**Exercise: screening crystals that contain zinc for a chosen formation energy**

The task is to find, among 13 crystals that contain zinc, a crystal whose formation energy is -0.7091 eV/atom within 0.0900 eV/atom. I run LDA in CP2K for one candidate after another.

For each candidate, the mean nearest-neighbour distance is known from earlier work, and I collect the values in the following table.

| candidate | mean nearest-neighbour distance (Å) |
|---|---|
| Zn2CdHgSe2S2 (P3m1) | 2.39 |
| Zn6SeS5 (P3m1) | 2.31 |
| Zn2Sn2Sb3P (C2) | 2.49 |
| CaZnO2 (C2/m) | 2.06 |
| ZnHgAsBr (R3m) | 2.48 |
| ZnSb (Pbca) | 2.61 |
| Ca3ZnO4 (R-3m) | 2.28 |
| Zn3Te2Se (C2/m) | 2.66 |
| Zn4TeSeS2 (P3m1) | 2.36 |
| Zn2HgTe3 (I2_12_12_1) | 2.68 |
| MgZn2CdSe2S2 (Cm) | 2.38 |
| MgZnSe2 (Pmc2_1) | 2.46 |
| LaZnHg2 (Heusler) | 3.09 |

In earlier results for crystals that contain zinc, the mean nearest-neighbour distance and the formation energy mostly rise together: a larger mean nearest-neighbour distance usually means a higher formation energy. I let this guide the search.

Starting with LaZnHg2, I find -0.4306 eV/atom.

This is too high, so I take a crystal with a smaller mean nearest-neighbour distance next: Zn2HgTe3, whose mean nearest-neighbour distance is 2.68 Å. It gives -0.2085 eV/atom.

With Zn2HgTe3 I am further from the target than before, against the rule of thumb. Mean nearest-neighbour distance is not all that matters here, and I keep searching. Since the value is too high, I move to Zn2Sn2Sb3P, whose mean nearest-neighbour distance is smaller at 2.49 Å. The result is -0.0511 eV/atom.

The rule of thumb fails for Zn2Sn2Sb3P, whose result moved away from the target. Clearly mean nearest-neighbour distance does not decide everything. I continue. Since the value is too high, I move to Zn6SeS5, whose mean nearest-neighbour distance is smaller at 2.31 Å. The result is -0.8928 eV/atom.

I draw a straight line through the last two points and read off a mean nearest-neighbour distance of about 2.35 Å. Among those left, Zn4TeSeS2 (2.36 Å) is nearest, and I get -0.6883 eV/atom.

That fits -0.7091 eV/atom within the tolerance, and the search ends after five runs.